The question is at which strain along a shortest lattice vector under uniaxial stress the ionisation energy of Ti2SeS3 (single layer) reaches 6.053 eV, within 0.020 eV. It is answered by revPBE calculations in GPAW 26.7.0. All structures had been relaxed beforehand, with LDA. Only the settings -2, -1, 0, +1 and +2 % can be used for the runs.

First, −2 % is tried. This gives 5.843 eV. Too low a value was returned by the first run, made at an extreme setting. This left settings on a single side, of which 0 % was taken next. It gave 6.063 eV. The target of 6.053 eV is reached within the tolerance. No further settings were tried. By interpolation between runs, the exact value of 6.053 eV corresponds to about −0.09 %.